### A target minimum direct gap among crystals of four elements

Which of 12 crystals of four elements has a minimum direct gap of 2.70 eV, within 0.10 eV? We calculate the minimum direct gap one candidate at a time with PBE+D4 in VASP 6.6.1. Structural relaxation was done beforehand, with PBEsol. The mean atomic masses of all candidates are available beforehand and listed here:

```
candidate,structure,mean atomic mass (u)
Zn3CdSO3,Pm,48.58
Ag6HS2Cl,C2,74.78
Al2GaInO6,Cm,33.45
Li2HIO,Pnma,31.56
AlIn5AsP5,P3m1,69.24
MgCd4Te2Se3,R3m,96.61
Cd4TeSe2S,Pm,95.91
AlBBiAs,R3m,80.42
Cu6HS2Cl,C2,48.19
K6HS2Cl,C2,33.52
Na6HS2Cl,C2,23.85
Li6HS2Cl,C2,14.22
```

The choice is guided by earlier results for crystals of four elements, where a higher mean atomic mass mostly went along with a smaller minimum direct gap.

The calculation for Zn3CdSO3, our first candidate, gives a minimum direct gap of 0.32 eV. That's too low, so next is a crystal with a lower mean atomic mass: Li6HS2Cl, at 14.22 u. It gives 3.94 eV. From the last two results, a linear estimate places the target at a mean atomic mass of about 25.99 u. Among the candidates left, Na6HS2Cl with 23.85 u is nearest. It gives 2.75 eV. This crystal meets the target, and the search ends after three runs.